### Tuning the mean nearest-neighbour distance of Si5Ge6Sn (P3m1) by biaxial strain in the (0001) plane

Target: a mean nearest-neighbour distance of 2.420 Å for Si5Ge6Sn (P3m1), within 0.003 Å. Variable: biaxial strain in the (0001) plane. Method: PBEsol in VASP. Only the following settings are available: -3, -1.5, 0, +1.5 and +3 %.

The search begins at +3 %, with a result of 2.437 Å.

Because stretching a crystal usually moves its atoms apart and the current value is too high, the next setting to try is 0 %. This yields 2.421 Å. The result is close enough to the target 2.420 Å. No further run is needed.